The task is to set the pressure so that the minimum direct gap of MgO (rock salt) is 8.662 eV, give or take 0.040 eV. We use GLLB-SC calculations in GPAW. Before these calculations, the structures had been relaxed with a different method, r2SCAN. The runs are limited to 0, 1.5, 3 and 6 GPa.

We begin with a run at 1.5 GPa. It gives 8.493 eV. This is below the target. We cannot yet tell which way to move. A second run at 0 GPa gives 8.398 eV. A linear estimate from the last two runs gives about 4.2 GPa. The closest setting we have is 3 GPa. The run there gives 8.590 eV. The last change was in the right direction. It was not enough, so we go on to 6 GPa. This gives 8.780 eV. The settings 3 GPa and 6 GPa are neighbours. The target of 8.662 eV lies between their results. Neither result is within the tolerance. The closest one is 3 GPa, with 8.590 eV. A straight line between the two results reaches the target at about 4.1 GPa.